**Tuning the mean nearest-neighbour distance of ScAlIn2N4 (P2/m) by biaxial strain in the (001) plane**

The mean nearest-neighbour distance of ScAlIn2N4 (P2/m) is to reach 2.1961 Å, within 0.0020 Å, by a suitable choice of biaxial strain in the (001) plane. Calculations with PBEsol in VASP find it. Runs are possible only at -2, -1, 0, +1 and +2 %.

The first run, at 0 %, gives 2.1854 Å. Because stretching a crystal usually moves its atoms apart, a result that is too low calls for +2 % next. It gives 2.1967 Å.

The result meets the target 2.1961 Å within the tolerance, so no further run is needed. An interpolation between the runs gives about +1.89 % for exactly 2.1961 Å.